The search looks among 16 crystals that contain indium for one with a band gap of 0.44 eV, within 0.10 eV. Each candidate is calculated in turn with LAK in VASP. All structures were first relaxed with r2SCAN. The values were then calculated on these structures. Each candidate's mean atomic mass is known beforehand, as listed below.

| candidate | structure | mean atomic mass (u) |
|---|---|---|
| GaInTeS | Fmmm | 86 |
| Al2InSb2P | P3m1 | 74 |
| GaIn3S4 | I-42m | 68 |
| AlGa2InAs2N2 | Cm | 57 |
| Al3In2B3N8 | Pm | 28 |
| MgIn4CdS8 | F-43m | 61 |
| InBiTe2 | R-3m | 145 |
| SrInSn | P6_3/mmc | 107 |
| InAlN2 | I-42d | 42 |
| AlIn3As3N | P3m1 | 76 |
| In4BiSbP2 | Pmm2 | 106 |
| In3AgP2Se2 | P-4m2 | 84 |
| La2Sc2Ga2InN7 | Imm2 | 51 |
| AlIn4N5 | R3m | 56 |
| LuYIn6 | P4/mmm | 119 |
| Sc2Ga2InN5 | R3m | 41 |

The search was guided by earlier results for crystals that contain indium. In these, the band gap is mostly smaller where the mean atomic mass is higher.

1. The first calculation, for In4BiSbP2, gives 0.00 eV.
2. This falls short of the target. GaInTeS is chosen next, since its mean atomic mass of 86 u is lower. The result is 0.37 eV.

This is the crystal that was looked for. No further crystals were checked.